Finding the thickness of a film with (10-10) faces that gives ZnAl2 (CdI2 type) a desired mean nearest-neighbour distance

For ZnAl2 (CdI2 type), the thickness of a film with (10-10) faces is sought at which its mean nearest-neighbour distance comes to 2.688 Å, within 0.002 Å, by means of PBE calculations performed with SIESTA. Calculations are available only at 7.3, 9.7, 12.1 and 14.5 Å, so the answer can be given only in terms of these settings.

At 9.7 Å, the initial run produces 2.712 Å. With the value too high and only one point available, it is unclear which way the setting should move, so a further run is made at 7.3 Å, where the result is 2.689 Å. With this value inside the tolerance, the search is complete, having taken two runs in total.